## Finding the biaxial strain in the (001) plane at which Si (Cmcm) reaches a target band gap

The task is to find the biaxial strain in the (001) plane at which Si (Cmcm) has a band gap of 0.358 eV, to within 0.006 eV. Calculations with PBEsol, performed in Quantum ESPRESSO, provide the answer. The calculations use structures that had previously been relaxed with PBE. Calculations can be carried out only at the following settings: -2.25, -1.5, -0.75 and 0 %.

The first run, at 0 %, gives 0.433 eV. An initial value above the target, obtained at the limit of the range, left settings on only one side to try. Next was -1.5 %: 0.362 eV. This result lies within the tolerance of the target, and the search ends here.